The mean nearest-neighbour distance of ZrSiC2 (P3m1) and the biaxial strain in the (0001) plane needed to reach a given value

The question for ZrSiC2 (P3m1) is this: at which biaxial strain in the (0001) plane does its mean nearest-neighbour distance come to 1.9494 Å, within 0.0008 Å? Calculations with r2SCAN in GPAW 26.7.0 will tell us. We should keep in mind that runs are possible only at -4.5, -3, -1.5 and 0 %.

The first run, at 0 %, gives 1.9549 Å. To correct a value that is too high, we use the fact that stretching a crystal usually moves its atoms apart. It points to −3 % as the next setting, for which we find 1.9448 Å. If we draw a straight line through the last two results, it meets the target at roughly −1.6 %. We therefore run at −1.5 %, the closest setting available, and obtain 1.9499 Å. The result therefore lies close enough to the target of 1.9494 Å, and we stop after three runs.